### Tuning the density of TaNbP2 (Pc) by biaxial strain in the (001) plane

At what biaxial strain in the (001) plane would the density of TaNbP2 (Pc) reach 9.3 g/cm³, within 0.1 g/cm³? Calculations with PBEsol in VASP were used to find out. Only a fixed set of settings was available for the simulations: -3, -1.5, 0, +1.5 and +3 %.

Starting at 0 %, the calculation returned 9.0 g/cm³.

With the current value too low, the search drew on a basic fact: stretching a crystal usually lowers its density. Following it, the next run was made at −1.5 % and gave 9.1 g/cm³.

The last two runs, joined by a straight line, pointed to roughly −4.5 %. At −3 %, the closest setting on offer, the result was 9.3 g/cm³.

That was close enough to 9.3 g/cm³, and the search ended after three runs.